At what biaxial strain in the plane normal to [001] does KZnF3 (cubic perovskite) reach a pressure of 1.25 GPa, to within 0.10 GPa? To find out, we run PBEsol calculations in the unnamed plane-wave code at several settings. You can choose from -3, -1.8, -1.2 and -0.6 %. Other settings cannot be run.

Our first setting is -3 %, which gives 3.50 GPa. We know that stretching a crystal lowers the pressure in it. With the current value too high, the workflow steps to -1.2 % and obtains 1.27 GPa. The result falls within the tolerance, which completes the search.